**Search over strain along [001] under uniaxial stress for a set mean nearest-neighbour distance of TiSi (Pnma)**

The question is which strain along [001] under uniaxial stress brings the mean nearest-neighbour distance of TiSi (Pnma) to 2.472 Å, within 0.001 Å. Calculations with PBE in VASP 6.6.1 answer it. The set of possible settings is limited to -1.5, -0.75, 0, +0.75 and +1.5 %.

Run one is at 0 %. It gives 2.487 Å. So far the result is too high. Since stretching a crystal usually moves its atoms apart, the next setting is -0.75 %. It gave 2.479 Å. The linear estimate from the last two runs is about -1.41 %. The closest setting on offer is -1.5 %. The result is 2.472 Å. This meets the target of 2.472 Å within the tolerance. The search stops after three runs.

All runs appear below in the order in which they were made.

```
strain (%)  mean nearest-neighbour distance (Å)
0                                         2.487
-0.75                                     2.479
-1.5                                      2.472
```